Target: volume per atom = 20.5 Å³ ± 0.7 Å³. Candidates: 12 crystals of four elements. Method: PBE in GPAW, one candidate per run. The mean atomic mass of each candidate is already known and is listed below.

| candidate | structure | mean atomic mass (u) |
|---|---|---|
| Mn2AlAgO6 | P4/mmm | 34.07 |
| NbWMo2Si8 | I-4m2 | 57.78 |
| Ba2SrTi3O9 | P3m1 | 43.32 |
| TiMo2SnS8 | C2/m | 51.25 |
| Cs2InCuCl6 | Fm-3m | 65.69 |
| BaPbSO2 | P4/mmm | 81.72 |
| Au2PtSnO4 | P-3m1 | 96.47 |
| FeCoSiGe | P2_1 | 53.87 |
| SrFeC2N | P4/mmm | 36.30 |
| InAuTeSe | R3m | 129.59 |
| GaIn2SbAs2 | P3m1 | 95.16 |
| KNaTa2O6 | P4/mmm | 52.00 |

For crystals of four elements, earlier results indicate that the volume per atom is mostly larger where the mean atomic mass is higher. The search uses this as a guide.

The first candidate is FeCoSiGe, with a volume per atom of 11.9 Å³. The value is below the target, which calls for a higher mean atomic mass. GaIn2SbAs2, at 95.16 u, gives 29.6 Å³. A linear estimate gives about 73.93 u for the mean atomic mass required. Among the candidates not yet calculated, BaPbSO2 is closest at 81.72 u. Its result is 20.5 Å³. With 20.5 Å³, BaPbSO2 meets the target of 20.5 Å³ after three runs.